Which pressure gives ReMoSe4 (P-6m2) a mean nearest-neighbour distance of 2.5323 Å, to within 0.0007 Å? We find out by calculating with rev-vdW-DF2 in VASP. Here the calculations cover 0, 1.5, 3 and 4.5 GPa and no other settings.

We begin with 3 GPa, which gives 2.5280 Å.

Right now we are too low. Here the physics helps: pressure usually brings the atoms closer together. That points us to 0 GPa, which gives 2.5369 Å.

A straight line through our last two results says about 1.6 GPa. We pick 1.5 GPa, the setting nearest to it, and get 2.5325 Å.

This one lands close enough to 2.5323 Å, inside the tolerance, and the search ends.